**Searching among films with (11-20) faces for a given electron affinity**

With HSE06 in VASP, the electron affinity of 10 films with (11-20) faces is calculated in turn to find one within 0.07 eV of 3.86 eV. The crystal structures come from an earlier relaxation with PBEsol.

Known values of band gap from earlier calculations:

```
candidate        crystal structure                   film  band gap (eV)
MgZn2S3(11-20)                P3m1                  5.8 Å            3.8
InTlS2(11-20)                 R-3m                  3.8 Å            2.6
Al2BiAs(11-20)                 R3m                  8.5 Å            1.2
Hg2SeS(11-20)                 P3m1                  4.3 Å            2.3
KScO2(11-20)                  R-3m                  4.8 Å            3.3
Pb2SeS(11-20)                 P3m1                 10.4 Å            0.9
KZnP(11-20)                      –  8 Å, K at the surface            2.2
Cd3TeSeS(11-20)               P3m1                  6.5 Å            2.4
Si5Sn(11-20)                  P3m1        6.0 Å, H-capped            2.1
CaCd2As2(11-20)              P-3m1                  8.7 Å            1.1
```

Among films with (11-20) faces, a larger band gap mostly goes with lower values of electron affinity, according to earlier results. The search uses this. For CaCd2As2(11-20), the first candidate, the electron affinity is 3.45 eV. The value is too low, so Pb2SeS(11-20) is tried next for its smaller band gap of 0.9 eV. It gives 3.85 eV. This crystal is the one looked for, found after two runs.